The thickness of a film with (010) faces needed for a chosen ionisation energy in CaF2 (Pnma)

The question is at which thickness of a film with (010) faces the ionisation energy of CaF2 (Pnma) reaches 7.727 eV, within 0.070 eV. We answer it with PBEsol calculations in the unnamed code. The settings we can actually compute are 3.6, 5.3, 7.1 and 8.9 Å, and no others.

Run one, at 7.1 Å: 7.885 eV.

That is too high. One run does not tell us which way to go, so we try 8.9 Å next and get 7.714 eV.

7.714 eV at 8.9 Å is close enough to 7.727 eV, reached after two runs.